Calculations with PET-OMAD-S, performed in UPET, are used to determine the strain along [111] under uniaxial stress at which the maximum zone-centre phonon frequency without LO shift of GaAs (zinc blende) equals 262.2 cm⁻¹ to within 0.8 cm⁻¹. Within this study, a crystal can be evaluated at -4.5, -3, -1.5 and 0 % only.

The first run, at 0 %, gives 255.5 cm⁻¹.

The first run used the extreme setting, and the value it gave is too low. Only settings on one side of the range remain, so −1.5 % is tried next. It gives 261.8 cm⁻¹.

This agrees with the target of 262.2 cm⁻¹ within the tolerance, and the search ends after two runs.